## Search for a target defect formation energy among point defects in crystals that contain indium

Which of 11 point defects in crystals that contain indium has a defect formation energy of 2.48 eV, to within 0.30 eV? The defect formation energy is obtained candidate by candidate from PBE calculations in VASP. From earlier calculations, the candidates have the following values of outward shift of the neighbours.

| candidate | crystal structure | defect | mean outward shift of neighbours (Å) |
|---|---|---|---|
| ZnIn2O4 | spinel | In vacancy, cell of 27 atoms | 0.19 |
| AlInAsP | Pmm2 | Al vacancy, cell of 31 atoms | −0.13 |
| GaInSbP | P3m1 | P-on-In antisite, −2.4% biaxial strain in the (0001) plane, cell of 36 atoms | −0.14 |
| AlIn2SbAs2 | Imm2 | Sb vacancy, cell of 29 atoms | −0.10 |
| Zn2Al3InO8 | Cm | O vacancy (site 8 of 8), cell of 27 atoms | −0.11 |
| Al2In3As5 | Cm | As vacancy (site 1 of 5), cell of 29 atoms | −0.27 |
| In2O3 | R-3c | In vacancy, cell of 29 atoms | 0.22 |
| ScInAu2O4 | P-3m1 | O vacancy (next to 1 Au and 3 Sc), cell of 31 atoms | −0.20 |
| Ga3InO6 | Cm | Ga vacancy (site 1 of 3), cell of 29 atoms | 0.31 |
| YSc3In2N6 | Pmm2 | Sc vacancy (site 1 of 3), cell of 23 atoms | 0.21 |
| Y9Sc2InN12 | C2/m | Sc-on-Y antisite (site 2 of 4), cell of 24 atoms | −0.07 |

Among point defects in crystals that contain indium, a larger outward shift of the neighbours has in earlier results mostly gone together with a higher defect formation energy, and the selection follows this relation. The Sc vacancy in YSc3In2N6 is taken first and gives 8.51 eV. Since the result is too high, the O vacancy in ScInAu2O4 is chosen next for its smaller outward shift of the neighbours (−0.20 Å). Its calculation yields 3.46 eV. As the result exceeds the target, the next candidate has a smaller outward shift of the neighbours. This is the As vacancy in Al2In3As5, at −0.27 Å, which gives 2.67 eV. With its result inside the tolerance, this crystal is the one sought, and no further candidates are examined.